## Finding the biaxial strain in the (110) plane that gives ZnGeP2 (I-42d) its desired mean nearest-neighbour distance

The aim here is to find the biaxial strain in the (110) plane at which ZnGeP2 (I-42d) attains a mean nearest-neighbour distance of 2.328 Å, to within 0.001 Å. The answer comes from calculations with PBEsol, run in the unnamed plane-wave code. Calculations are available only at the following settings: -1, -0.5, 0, +0.5 and +1 %.

The first run, at 0 %, gives 2.336 Å. It is well established that stretching a crystal usually moves its atoms apart. As the current result was too high, the setting -1 % was the sensible next choice, and it returned 2.321 Å.

A straight line through the previous two results meets the target at approximately -0.53 %. Running at the nearest available setting, -0.5 %, gives 2.328 Å. The result falls within the tolerance, which concludes the search.

All runs mentioned in the preceding account appear in the table below, listed in the order in which they were performed.

```
strain (%)	mean nearest-neighbour distance (Å)
0	2.336
-1	2.321
-0.5	2.328
```